## Tuning the density of NbCoSe4 (P-6m2) by biaxial strain in the (0001) plane

Target: density of 6.679 g/cm³ for NbCoSe4 (P-6m2), within 0.006 g/cm³. Setting to vary: biaxial strain in the (0001) plane. Calculations with rev-vdW-DF2 in VASP. Settings are limited to -1.5, -1, -0.5 and 0 %. Other values cannot be run.

Started at −0.5 %. Result: 6.639 g/cm³.

Value too low at this point. Stretching a crystal usually lowers its density, so we try −1.5 % next. The run gives 6.725 g/cm³.

From a straight line through the last two results: about −0.97 %. Nearest setting, −1 %, gives 6.681 g/cm³.

That is within the tolerance. We stop here.